Locating the uniaxial strain along z at which YN (rock salt) attains a prescribed energy above the undeformed crystal

We ask what uniaxial strain along z brings the energy above the undeformed crystal of YN (rock salt) to 8.8 meV/atom, allowing a deviation of 0.6 meV/atom. The answer is sought through calculations with r2SCAN in the unnamed plane-wave code. Runs are possible at no settings other than +0.5, +1, +1.5, +2, +2.5 and +3 %, so the question can be answered only to within the spacing of this set.

A first calculation at +2 % yields 5.7 meV/atom.

It is known that the energy rises as the crystal is deformed further. With the current value too low, this fixes the side on which the search must continue, and the run with +2.5 % returned 8.7 meV/atom.

This lies within the tolerance, and the search ends here.